I looked for the thickness of a film with (10-10) faces at which the surface energy of ZrSiC2 (P6_3mc) reaches 1.18 J/m², within 0.02 J/m², by calculating it with PBEsol in GPAW. Only 5.7, 8.5, 11.4 and 14.2 Å can be used as settings.

The first run, at 8.5 Å, gives 1.31 J/m².

This is above the target, and a single run does not show which way to go, so I made a second run at 14.2 Å. It gives 1.05 J/m².

With the target between the values at 8.5 Å and 14.2 Å, I chose 11.4 Å, which lies between these settings, and obtained 1.18 J/m².

That is close enough to the target of 1.18 J/m², and no further runs were needed.